Using GPAW and GLLB-SC, a series of runs was performed on LiBr (NiAs type) to locate the biaxial strain in the (10-10) plane at which its minimum direct gap equals 8.301 eV within 0.005 eV. All calculations start from structures relaxed with PBE. The available settings are limited to -3, -2, -1 and 0 %.

At 0 %, the initial calculation yields 8.261 eV. With the first run at the outermost setting and its value too low, only settings on the opposite side are left to consider. The next run, at −2 %, gives 8.336 eV. According to a straight line through the last two values, the target should be met at roughly −1.1 %. The run at −1 %, the nearest setting available, gives 8.303 eV. This agrees with the target of 8.301 eV within the tolerance, and the search ends after three runs.